**Biaxial strain in the (001) plane needed for the target mean nearest-neighbour distance of Ga3Fe (P4_2/mnm)**

The task is to find the biaxial strain in the (001) plane giving Ga3Fe (P4_2/mnm) a mean nearest-neighbour distance of 2.333 Å, to within 0.001 Å. Runs are done with PET-OMAD-S+D3(BJ) in UPET 0.3.1. The available settings are limited to -1, 0, +1 and +2 %.

Run 1 at 0 % gives 2.324 Å. So far the result is too low, and stretching a crystal usually moves its atoms apart. The search therefore moves to +1 %, giving 2.333 Å. That lies within tolerance of the target of 2.333 Å. The search ends after two runs.